The lattice parameter a of InSb (zinc blende) as a function of pressure

At which pressure does the lattice parameter a of InSb (zinc blende) come to 6.3764 Å, within 0.0070 Å? We answer this with PET-OMAD-S+D3(BJ) calculations in UPET 0.3.1. Calculations are available only at 0, 1, 2 and 3 GPa.

The calculation at 2 GPa, the starting point, gives 6.3548 Å.

The value so far is too low. Since pressure usually shortens the lattice parameters, the next run used 1 GPa, which gave 6.3910 Å.

Between 1 GPa and 2 GPa, two adjacent settings, the result passes through 6.3764 Å without either run falling within the tolerance. The search thus ends without a match. The nearest result, 6.3910 Å, belongs to 1 GPa, and interpolation places the target at about 1.4 GPa.